**Search among crystals of space group P3m1 for a set effective hole mass**

Which of 9 crystals of space group P3m1 has an effective hole mass of 0.260 mₑ, within 0.020 mₑ? We calculate the effective hole mass one candidate at a time with PW91 in GPAW 26.7.0. Structures used here come from earlier relaxations with r2SCAN.

Known values of the band gap, from earlier calculations, are as follows:

| candidate | band gap (eV) |
|---|---|
| ZnSiN2 | 0.75 |
| Cd4Te3Se | 0.33 |
| Zn2TeSe | 0.52 |
| GeSn2Te2Se | 0.38 |
| HfSiC2 | 1.25 |
| ZrSiC2 | 0.90 |
| Zn2SeS | 1.42 |
| MgZnCd4S6 | 1.37 |
| Al4SbAs3 | 0.60 |

Among crystals of space group P3m1, a larger band gap has mostly gone with a larger effective hole mass in earlier results, and the search uses this as a guide. Starting with Cd4Te3Se, we obtain 0.135 mₑ. The result falls short of the target. We move to a larger band gap and take Zn2TeSe (0.52 eV), which yields 0.219 mₑ. The straight line through the last two results reaches the target at a band gap of about 0.61 eV. Next is Al4SbAs3, whose band gap of 0.60 eV is nearest, and the result is 0.264 mₑ. The target is met by Al4SbAs3, at 0.264 mₑ.